The aim here is to find, among 15 crystals with the fluorite structure, one with a lattice parameter a of 5.4534 Å to within 0.0700 Å. Each candidate gets its own PBE calculation in VASP 6.6.1, one after the other. The mean atomic mass is already known for every candidate and is listed below.

| candidate | mean atomic mass (u) |
|---|---|
| BeF2 | 15.67 |
| SnH2 | 40.24 |
| NbH2 | 31.64 |
| SiO2 | 20.03 |
| WSi2 | 80.00 |
| AuSb2 | 146.83 |
| GeO2 | 34.88 |
| FeCu2 | 60.98 |
| MgF2 | 20.77 |
| CeO2 | 57.37 |
| VH2 | 17.65 |
| CrH2 | 18.00 |
| CrSi2 | 36.06 |
| MoSi2 | 50.71 |
| VO2 | 27.65 |

Previous calculations on crystals with the fluorite structure show a pattern: where the mean atomic mass is higher, the lattice parameter a is mostly larger as well. This steers our choice.

First up is SiO2, with a lattice parameter a of 4.5830 Å. The value is too low, so we went for FeCu2, which has a higher mean atomic mass of 60.98 u. It gives 5.5966 Å. The straight line through the last two results reaches the target at a mean atomic mass of about 55.19 u, so CeO2, with 57.37 u, is next. It comes out at 5.4637 Å. So this is the crystal we were looking for, and the search ends after three runs.